Selection of a crystal with a prescribed density from crystals of space group Pm-3m that contain iodine

Out of 13 crystals of space group Pm-3m that contain iodine, the search looks for one with a density of 4.94 g/cm³ ± 0.10 g/cm³. Each candidate is calculated in turn with PBE in VASP 6.6.1. Listed below is the mean atomic mass of each candidate, which is known beforehand.

<table>
<tr><th>candidate</th><th>mean atomic mass (u)</th></tr>
<tr><td>Y4I</td><td>96.50</td></tr>
<tr><td>Mg4I3</td><td>68.27</td></tr>
<tr><td>Si6I</td><td>42.20</td></tr>
<tr><td>K3SbI</td><td>73.19</td></tr>
<tr><td>Ag2I3</td><td>119.29</td></tr>
<tr><td>I</td><td>126.90</td></tr>
<tr><td>Ca3HfI</td><td>85.12</td></tr>
<tr><td>Cs3SI</td><td>111.54</td></tr>
<tr><td>CdI4</td><td>124.00</td></tr>
<tr><td>Tm2I3</td><td>143.71</td></tr>
<tr><td>Cs4I</td><td>131.71</td></tr>
<tr><td>TeI6</td><td>127.00</td></tr>
<tr><td>HfPb3I3</td><td>168.68</td></tr>
</table>

The choice of candidate is guided by earlier results for crystals of space group Pm-3m that contain iodine: where the mean atomic mass is higher, the density is mostly higher as well.

The first calculation, for K3SbI, yields 2.25 g/cm³. This result is too low. A crystal with a higher mean atomic mass is therefore next. This is TeI6, with a mean atomic mass of 127.00 u. It gives 4.98 g/cm³. The result is close enough to 4.94 g/cm³, so this is the crystal that was looked for. The search took two runs.